**Finding the thickness of a film with (11-20) faces that gives ZnHg2SeS2 (P3m1) its wanted minimum direct gap**

Which thickness of a film with (11-20) faces gives ZnHg2SeS2 (P3m1) a minimum direct gap of 1.01 eV, within 0.04 eV, is the question here, and calculations with PBE in the unnamed plane-wave code settle it. Only the settings 4.2, 6.2, 8.3 and 10.4 Å enter the calculations, so the answer must come from among them.

We begin at 10.4 Å and obtain 0.78 eV. Because the opening run already sits at the end of the range and falls short of the target, the search can only continue in one direction. The next run uses 6.2 Å and yields 1.15 eV. Since the runs at 6.2 Å and 10.4 Å bracket the target, we try 8.3 Å, which lies between them, and obtain 1.00 eV. The value now falls within the tolerance, which ends the search after three runs.

All of these runs appear in the following table, in the order in which they were carried out.

| thickness (Å) | minimum direct gap (eV) |
|---|---|
| 10.4 | 0.78 |
| 6.2 | 1.15 |
| 8.3 | 1.00 |